## Finding the pressure that gives Rb2MnTe2 (Ibam) a chosen band gap

For Rb2MnTe2 (Ibam), what pressure gives a band gap of 0.312 eV within 0.060 eV? Calculations with PBEsol, done in GPAW, will tell us. The calculations can only be run at the following settings: 0, 2, 4 and 8 GPa.

A first run at 2 GPa returns 0.604 eV. This is too high, and a single run does not tell us which way to go. So we make a second run, at 0 GPa, which gives 0.752 eV. The last step went the wrong way, so we try 8 GPa, on the other side. It gives 0.155 eV. From a linear estimate based on the last two runs, about 5.9 GPa should reach the target. The closest setting available is 4 GPa, giving 0.455 eV. We were not able to reach the target within the tolerance. It lies between the results for 4 GPa and 8 GPa, two neighbouring settings, and no setting exists between them. The best we can report is 4 GPa, with 0.455 eV. A linear estimate places the target of 0.312 eV at about 5.9 GPa.